Finding the biaxial strain in the (001) plane at which NaAgSe (P4/nmm) reaches a target strain normal to the plane

The task is to bring the strain normal to the plane of NaAgSe (P4/nmm) to 1.380 %, within 0.100 %, by changing the biaxial strain in the (001) plane. Each run is an LDA calculation in GPAW 26.7.0. The available settings are -1.5, -0.75, +0.75 and +1.5 %. Runs at any other setting are not possible.

The first setting is +1.5 %. It gives -1.390 %. So far the result is too low. Because a crystal that is stretched in a plane usually gets thinner across it, the next setting is +0.75 %. It gives -0.699 %. By a straight line through the last two runs, the target lies near -1.51 %. The nearest setting is -1.5 %. It yields 1.395 %. This meets the target. The search is over after three runs.